At which strain along [100] under uniaxial stress does the volume per atom of MgZn2O3 (C2/m) reach 9.170 Å³, within 0.006 Å³? We answer this with a series of rigid-ion Morse calculations in LAMMPS 22 Jul 2025. Because the runs could be performed only at -0.8, 0, +0.8 and +1.6 %, the search for the wanted value is restricted to these settings.

The first run, at 0 %, gives 9.208 Å³.

The value so far was too high. Because stretching a crystal usually gives it more volume, the next run used −0.8 %, which gave 9.171 Å³.

The result falls within the tolerance, which ends the search after two runs.